This search asks which of 14 crystals that contain phosphorus reaches a density of 3.25 g/cm³, within 0.10 g/cm³. We use SCAN in GPAW and calculate one candidate at a time. To guide the search, we can use the mean atomic mass of each candidate, which is already known and given in the table.

```
candidate   structure  mean atomic mass (u)
Li4Zn4AsP3      P-43m                    38
GaAlP2           P2/m                    40
SnP         rock salt                    75
Sc2BeP2S        P-6m2                    32
ScP          P6_3/mmc                    38
InP          wurtzite                    73
KNa2P         Heusler                    29
K2Be2AsP        P-6m2                    34
ScCdPS            R3m                    55
AlInAsP          Pmm2                    62
BP           wurtzite                    21
ZrP          P6_3/mmc                    61
GaP            P4/mmm                    50
TaP           WC type                   106
```

To choose among the candidates, we relied on a trend seen in earlier results for crystals that contain phosphorus: a higher mean atomic mass mostly goes with a higher density.

We start with SnP. Its density is 5.80 g/cm³. That lies above the target, so we move to GaP, which has a lower mean atomic mass of 50 u. The calculation gives 5.21 g/cm³. Since we are above the target, we look for a lower mean atomic mass. For KNa2P it is 29 u, and the result is 2.11 g/cm³. Since we are below the target, we look for a higher mean atomic mass. For GaAlP2 it is 40 u, and the result is 3.17 g/cm³. That matches the target of 3.25 g/cm³, and so this crystal is the one sought. The search took four runs in total.